Finding the pressure that gives HgSnPb3S5 (I4mm) a chosen lattice parameter a

At which pressure does the lattice parameter a of HgSnPb3S5 (I4mm) reach 4.112 Å, within 0.005 Å? vdW-DF-cx calculations in SIESTA answer this. Only 0, 1, 2 and 4 GPa are available as settings for the runs.

At 1 GPa, the first calculation yields 4.135 Å. We know that pressure usually shortens the lattice parameters. With the current value too high, this points to 2 GPa, which yields 4.112 Å. This matches the target 4.112 Å within the tolerance, so no further run is needed. The search uses two runs.